Among 15 crystals of space group P4/mmm, one with an elastic constant C11 of 240.43 GPa within 10.00 GPa is sought. The calculations use SevenNet-l3i5 in SevenNet, one candidate at a time. Earlier calculations already provide mean nearest-neighbour distance for all candidates, summarised in this table.

```json
[
  {"candidate": "ScVCu2", "mean nearest-neighbour distance (Å)": 2.6637},
  {"candidate": "FeCo2Ni", "mean nearest-neighbour distance (Å)": 2.4034},
  {"candidate": "AlNi5As", "mean nearest-neighbour distance (Å)": 2.4097},
  {"candidate": "VCd2Ge", "mean nearest-neighbour distance (Å)": 2.8738},
  {"candidate": "NaLaTi2O6", "mean nearest-neighbour distance (Å)": 2.0999},
  {"candidate": "NiRuSi2", "mean nearest-neighbour distance (Å)": 2.4858},
  {"candidate": "Ba2TiWO6", "mean nearest-neighbour distance (Å)": 2.1877},
  {"candidate": "Al5Cu3Ru2", "mean nearest-neighbour distance (Å)": 2.5531},
  {"candidate": "LaGa2BiO6", "mean nearest-neighbour distance (Å)": 2.1111},
  {"candidate": "Ba2HfMnO6", "mean nearest-neighbour distance (Å)": 2.1873},
  {"candidate": "SnPbSO2", "mean nearest-neighbour distance (Å)": 2.3348},
  {"candidate": "Y6SnPb", "mean nearest-neighbour distance (Å)": 3.4043},
  {"candidate": "TaRuPb2O6", "mean nearest-neighbour distance (Å)": 2.1457},
  {"candidate": "SrCaCu2S4", "mean nearest-neighbour distance (Å)": 2.5062},
  {"candidate": "NaAgO", "mean nearest-neighbour distance (Å)": 2.2083}
]
```

Guiding the choice is a rule from earlier results for crystals of space group P4/mmm: as mean nearest-neighbour distance rises, elastic constant C11 mostly falls.

The first candidate is TaRuPb2O6, with an elastic constant C11 of 296.02 GPa.

Too high. Next is NaAgO, whose mean nearest-neighbour distance of 2.2083 Å is larger, with a result of 66.74 GPa.

Since the result is too low, Ba2HfMnO6 is chosen next for its smaller mean nearest-neighbour distance of 2.1873 Å, and it gives 290.13 GPa.

Since the result is above the target, Ba2TiWO6 is chosen next for its larger mean nearest-neighbour distance of 2.1877 Å. Its result is 248.58 GPa.

The search is complete after four runs, since this crystal meets the target.